Among 10 crystals of space group Pnma, we looked for a crystal whose minimum direct gap came to 5.0 eV, to within 0.2 eV, running HSE06 in VASP for one candidate at a time.

For every candidate the mean atomic mass was on hand from the start, listed in the table below.

```json
[
  {"candidate": "TiO2", "mean atomic mass (u)": 26.62},
  {"candidate": "GaHO2", "mean atomic mass (u)": 25.68},
  {"candidate": "LaLuSe3", "mean atomic mass (u)": 110.16},
  {"candidate": "Sr3SiO", "mean atomic mass (u)": 61.39},
  {"candidate": "CsPbI3", "mean atomic mass (u)": 144.16},
  {"candidate": "LaLuO3", "mean atomic mass (u)": 72.38},
  {"candidate": "Li2O", "mean atomic mass (u)": 9.96},
  {"candidate": "SrSnO3", "mean atomic mass (u)": 50.87},
  {"candidate": "AgSbS", "mean atomic mass (u)": 87.23},
  {"candidate": "TlPbBr3", "mean atomic mass (u)": 130.26}
]
```

For crystals of space group Pnma, earlier results suggested that when the mean atomic mass was higher, the minimum direct gap was mostly smaller. That steered the choice. We started with SrSnO3, which gave 3.7 eV. That was too low, so the next crystal had a lower mean atomic mass. It was GaHO2, with 25.68 u, and it gave 5.5 eV. Going by a straight line through the two latest results, we wanted a mean atomic mass near 32.68 u. That pointed to TiO2, with 26.62 u, which gave 4.3 eV. We stopped the search without a match. Going by the rule that guided it and what we had already computed, the mean atomic mass had to land between 25.68 u and 26.62 u to reach 5.0 eV. No candidate we hadn't tried yet sat in that window. Of everything we ran, GaHO2 came closest, with 5.5 eV.